The aim is to find the strain along [010] under uniaxial stress at which the minimum direct gap of Si2N2O (Cmc2_1) reaches 5.255 eV, within 0.005 eV. Calculations with revPBE in GPAW 26.7.0 answer this. Before these calculations, all structures were relaxed with PBEsol. Each calculation must use one of the settings 0, +1, +2 and +3 %. Settings outside this list are not available.

The initial setting is 0 %. It gives 5.279 eV. The first run was made at an extreme setting. Its result was too high. This left only the settings on one side as candidates. The next choice was +1 %, which gave 5.255 eV. This value is within the tolerance. The search ends after two runs.